Using MACE-MPA-0 in MACE 0.3.16, I looked for the pressure that brings the lattice parameter c of Si3Ge3N8 (Cc) to 5.652 Å, to within 0.009 Å. I should say that runs are possible at 0, 5, 10 and 20 GPa and at nothing in between.

The first run, at 10 GPa, gave 5.734 Å.

The value so far is too high. Since pressure usually shortens the lattice parameters, the next setting belongs on the side that corrects this, so I tried 20 GPa, which gives 5.656 Å.

This result is close enough to 5.652 Å, so no further runs are needed. The search took two runs in total.